**Finding the biaxial strain in the (010) plane that gives TiNiMo2Ge8 (Pm) a target mean nearest-neighbour distance**

Target: a mean nearest-neighbour distance of 2.5563 Å for TiNiMo2Ge8 (Pm), within 0.0010 Å. Setting varied: biaxial strain in the (010) plane. Each run is calculated with SevenNet-l3i5 in SevenNet. Only the settings -3, -2, -1 and 0 % are supported for runs.

At -2 %, the first run yields 2.5644 Å. -3 % is chosen next because the value is too high and stretching a crystal usually moves its atoms apart. The calculation returns 2.5560 Å. The result matches the target 2.5563 Å within the tolerance, so no further runs are needed.